Aim of these runs: find the strain along [1-100] under uniaxial stress at which the transverse strain of HfMoN2 (P-6m2) comes to 0.644 % within 0.070 %. Method: PBEsol, program: VASP. Runs are possible at -1.6, -0.8, +0.8 and +1.6 % only, so I have to work with those points.

Starting point: +1.6 %, giving −0.656 %.

The last result is too low, and a crystal that is stretched in one direction usually shrinks across it. I therefore chose −0.8 % as the next setting. Result: 0.319 %.

Drawing a straight line through the last two results, I expect the target near −1.60 %. I run the closest setting, −1.6 %, and get 0.647 %.

The result matches the target of 0.644 % closely enough, so I end the search.

All runs described above are listed below in the order I made them.

| strain (%) | transverse strain (%) |
|---|---|
| 1.6 | −0.656 |
| −0.8 | 0.319 |
| −1.6 | 0.647 |